Among 12 crystals that contain nitrogen, the aim was to find one with a transverse speed of sound of 4.9 km/s within 0.1 km/s. The transverse speed of sound was calculated for one candidate at a time with PET-OMat-S in UPET.

The mean atomic mass was already known for every candidate and is listed below.

```
candidate	structure	mean atomic mass (u)
Ti2Mo2CN3	P3m1	42.7
Ta6CN2	P-31c	125.1
TaRuCN	P3m1	77.0
Hf2SiN3	C2/m	71.2
ZrHf4TiN6	C2/m	78.1
TaVCN	Pmm2	64.5
Y2Sc3N5	R-3m	38.3
Mg3ZnSi2Ge2N8	P1	28.2
Ti4Cr2CN	P-3m1	40.2
ScAl2In2N5	R3m	39.9
ZrMoN2	P312	53.8
GaIn3N4	Pm	58.8
```

Candidates were selected using the trend found earlier for crystals that contain nitrogen: a higher mean atomic mass mostly came with a lower transverse speed of sound.

A first calculation for Ta6CN2 yielded a transverse speed of sound of 2.9 km/s. The next candidate, TaRuCN, was chosen for its lower mean atomic mass of 77.0 u, because the previous value was too low. It gave 2.0 km/s. For TaRuCN, the value moved away from the target in spite of the rule of thumb. Other factors besides the mean atomic mass evidently played a role, and further candidates were calculated. Since the value fell short of the target, the next candidate had a lower mean atomic mass. This was Mg3ZnSi2Ge2N8 (28.2 u), which gave 4.9 km/s. This matched the target of 4.9 km/s within the tolerance, so this crystal was the one being looked for.